Which of 11 films that contain oxygen has an ionisation energy of 9.4 eV, within 0.2 eV? We answer this by calculating the ionisation energy of one candidate after another with HSE06 in the unnamed code. The following table lists the mean nearest-neighbour distance of the candidates, taken from earlier calculations.

| candidate | crystal structure | film | mean nearest-neighbour distance (Å) |
|---|---|---|---|
| CuScO2(11-20) | R-3m | 8.0 Å | 1.8822 |
| SiO2(101) | P4_12_12 | 12.3 Å | 1.6153 |
| Sr3SiO(001) | Pnma | 3.5 Å | 2.5692 |
| BaY2NiO5(100) | Immm | 5.6 Å | 2.1623 |
| LaBiTeO2(100) | I4mm | 8.1 Å | 2.3704 |
| CaWO4(101) | I4_1/a | 9.5 Å | 1.8680 |
| LaZnPO(100) | P4/nmm | 12.0 Å | 2.3550 |
| SnPb3O6(11-20) | R-3 | 11.9 Å | 2.0925 |
| NiWO4(010) | P2/c | 5.6 Å | 1.7993 |
| Ba2Cu2O3(100) | C2/m | 12.9 Å | 1.9842 |
| GaBiTeO6(11-20) | P312 | 5.2 Å | 1.8817 |

Earlier results for films that contain oxygen show that those with a larger mean nearest-neighbour distance mostly have a lower ionisation energy. This guides the choice of candidates.

For BaY2NiO5(100), the first candidate, the ionisation energy comes out as 4.8 eV.

Being below the target, the result calls for a smaller mean nearest-neighbour distance. The next candidate, NiWO4(010) at 1.7993 Å, gives 9.1 eV.

This is below the target, so a crystal with a smaller mean nearest-neighbour distance is next: SiO2(101), with 1.6153 Å. It gives 9.4 eV.

The search is thus complete after three runs, with this crystal as the result.